Problem: from 10 point defects in crystals that contain nitrogen, find a crystal with a change in volume per atom of 4.9 % (tolerance 0.2 %). The change in volume per atom is computed with PET-MAD-S 1.6 in UPET for one candidate at a time.

For each candidate, the table lists the distance to the site's neighbours obtained in earlier calculations.

\begin{tabular}{lrrr}
\hline
candidate & crystal structure & defect & mean distance to neighbours (Å) \\
\hline
ScN & I4/mmm & 25\% Sr, +1.6\% biaxial strain in the (001) plane & 2.3712 \\
Sc8CN3 & R-3m & Hf-doped, cell of 24 atoms & 2.1728 \\
W3Mo5N8 & P-6m2 & 12.5\% P & 2.4467 \\
MoN & P6\_3/mmc & 25\% Na & 2.4504 \\
YSc2InN4 & R3m & 12.5\% Mg, −2.4\% biaxial strain in the (0001) plane & 2.2696 \\
AlIn2N3 & Cm & 16.7\% Si & 1.8214 \\
Na3WN3 & Cc & Cd-doped, cell of 28 atoms & 2.3014 \\
Hf2Ti4C3N3 & C2 & B-doped, cell of 36 atoms & 2.2255 \\
TiMoN & P3m1 & C-doped, cell of 27 atoms & 2.1028 \\
Zr2HfTiN4 & P2/m & 25\% W, +1.2\% biaxial strain in the (001) plane & 2.2635 \\
\hline
\end{tabular}

For point defects in crystals that contain nitrogen, earlier results indicate that a larger distance to the site's neighbours mostly goes with a larger change in volume per atom. The search uses this relation. The search begins with AlIn2N3 with 16.7% Si, and the result is -0.8 %. The value is too low. Moving to a larger distance to the site's neighbours, we calculate Hf-doped Sc8CN3, whose distance to the site's neighbours is 2.1728 Å, and obtain -0.1 %. The result is below the target. The next candidate should have a larger distance to the site's neighbours, and MoN with 25% Na (distance to the site's neighbours 2.4504 Å) gives 5.2 %. From a linear estimate, the target corresponds to a distance to the site's neighbours of roughly 2.4347 Å. We therefore calculate W3Mo5N8 with 12.5% P, whose distance to the site's neighbours of 2.4467 Å is nearest to this, and obtain 4.9 %. This matches the target of 4.9 % within the tolerance. The crystal sought has been found.